This section describes a search among 14 crystals that contain nitrogen for a longitudinal speed of sound of 7.17 km/s, within a tolerance of 0.10 km/s. Each candidate was calculated in turn with PET-MAD-S 1.6 as implemented in UPET.

The table below lists the mean atomic mass of each candidate, which is already known.

```
candidate      structure  mean atomic mass (u)
NbMo3N4             P2/m                    55
Hf3Mo3C2N4          P3m1                    75
HfWN                  Cm                   125
WMo5N6              C2/m                    62
YAlIn2N4           I-42m                    50
TaMo2CN2           P-6m2                    69
Nb6C2N              P312                    66
Al3In3Sb4N2         P3m1                    78
Hf3Si3N8              Pm                    52
Mg3ZnSi2Sn2N8         C2                    34
Nb4Si2CN           P-3m1                    57
Sc3AlInN5            R3m                    35
Ta2VN3             P-6m2                    76
Si3N4             P6_3/m                    20
```

In earlier results for crystals that contain nitrogen, the mean atomic mass and the longitudinal speed of sound mostly move in opposite directions, so that a higher mean atomic mass goes with a lower longitudinal speed of sound. We use this to pick candidates.

1. We started with Sc3AlInN5, which gives 8.63 km/s.
2. This is too high, so the next candidate should have a higher mean atomic mass. We chose NbMo3N4, with a mean atomic mass of 55 u, which gives 7.64 km/s.
3. Since the result is too high, we moved to a higher mean atomic mass and calculated Nb6C2N (66 u), obtaining 6.22 km/s.
4. Fitting a straight line to the last two results gives a mean atomic mass of about 59 u for the target. The next candidate is Nb4Si2CN (57 u), the nearest one remaining, which gives 7.15 km/s.

The search is complete: this is the crystal being looked for.